## Germanium-doped crystals with a chosen substitution energy

This entry searches 11 germanium-doped crystals for one with a substitution energy of 1.97 eV, within 0.07 eV. Each candidate is calculated in turn with MACE-MPA-0 in MACE 0.3.16.

Earlier calculations already give the change in volume per atom for every candidate, as listed here.

| candidate | crystal structure | defect | change in volume (%) |
|---|---|---|---|
| Mg2InPN4 | Pmn2_1 | Ge-doped, cell of 64 atoms | -1.09 |
| CeOs4P12 | Im-3 | Ge-doped, cell of 34 atoms | 0.97 |
| Ga3InO6 | R3 | Ge-doped, cell of 40 atoms | 0.23 |
| GaIn3S6 | R3 | Ge-doped, cell of 30 atoms | -0.65 |
| Ga4SbAs2P | R3m | Ge-doped, cell of 32 atoms | -1.59 |
| SiCO4 | C222_1 | Ge-doped, cell of 24 atoms | 2.13 |
| RuSi | P2_13 | Ge-doped, cell of 32 atoms | 0.73 |
| GaPt6Bi | P4/mmm | Ge-doped, cell of 32 atoms | 0.45 |
| ZnSnSb2 | I-42d | Ge-doped, cell of 32 atoms | -1.36 |
| Ag | fcc | Ge-doped, cell of 27 atoms | -0.07 |
| Ca3Hg3As2P | P3 | Ge-doped, cell of 27 atoms | -0.87 |

The choice here is guided by earlier results for germanium-doped crystals, where a larger change in volume per atom has mostly come with a higher substitution energy.

1. The first candidate is Ge-doped SiCO4, and its substitution energy comes out as 3.58 eV.
2. To bring the value down, a crystal with a smaller change in volume per atom is needed. Ge-doped Ag, with a change in volume per atom of -0.07 %, gives 0.31 eV.
3. The last two results, joined by a straight line, suggest a change in volume per atom of about 1.05 %. Next is therefore Ge-doped CeOs4P12, at 0.97 %, the nearest remaining candidate, giving 1.07 eV.

Here the search comes to an end. Going by the rule that guided it and the results in hand, the crystal being sought would have a change in volume per atom between 0.97 % and 2.13 %. None of the candidates still untried falls there. For reference, the closest result was 1.07 eV, obtained for Ge-doped CeOs4P12.